Selecting from crystals of two elements by elastic constant C11

Which of 11 crystals of two elements has an elastic constant C11 of 52 GPa, within 7 GPa? We calculate the elastic constant C11 candidate by candidate with PET-OMat-S in UPET.

The table below lists the volume per atom of each candidate from earlier calculations.

```
candidate           volume per atom (Å³)
Au7W (Fm-3m)                      17.732
LiHf2 (I4/mmm)                    20.707
GePb (zinc blende)                33.533
Hf3Ge (Pm-3n)                     20.105
ZnO (wurtzite)                    12.410
Ta6V7 (R-3m)                      15.760
Mn4H5 (P-42m)                      7.615
Au3Pt4 (R3m)                      16.503
Sr4P3 (I-43d)                     28.661
NiCu4 (R-3m)                      11.526
NiW (R-3m)                        13.822
```

Among crystals of two elements, a larger volume per atom has mostly gone together with a lower elastic constant C11 in earlier results, and the search makes use of this.

We start with ZnO. The calculation gives 181 GPa. To lower the result, we pick Sr4P3, whose volume per atom is larger at 28.661 Å³. The calculation gives 79 GPa. Drawing a straight line through the last two results, we expect the target at a volume per atom of about 32.963 Å³. The nearest candidate left is GePb (33.533 Å³), which yields 55 GPa. With its value inside the tolerance around the target of 52 GPa, this crystal completes the search after three runs.